Among 11 crystals that contain indium, we look for a minimum direct gap of 0.8 eV within 0.1 eV. Candidates are run one after another with WC in Elk 10.4.9. All crystal structures used here come from an earlier relaxation with r2SCAN. Known values of mean atomic mass for all candidates:

```
candidate    structure  mean atomic mass (u)
AlInAsP            R3m                    62
InP        zinc blende                    73
Al2InSbP2         Imm2                    59
InP           P4_2/mnm                    73
AlIn3P4          P-43m                    62
AlInO3             R-3                    38
In2CdTe4           I-4                   122
AlInAs2           P3m1                    73
AlInAsP           P3m1                    62
ScInO3             R-3                    42
In2CdSe4           I-4                    94
```

Among crystals that contain indium, a higher mean atomic mass has mostly gone with a smaller minimum direct gap in earlier results, and the search uses this as a guide.

1. Starting from ScInO3, the calculated minimum direct gap is 3.4 eV.
2. Above target, so we choose a higher mean atomic mass. In2CdSe4 (94 u) gives 0.9 eV.

With this result, the crystal that was looked for is found after two runs.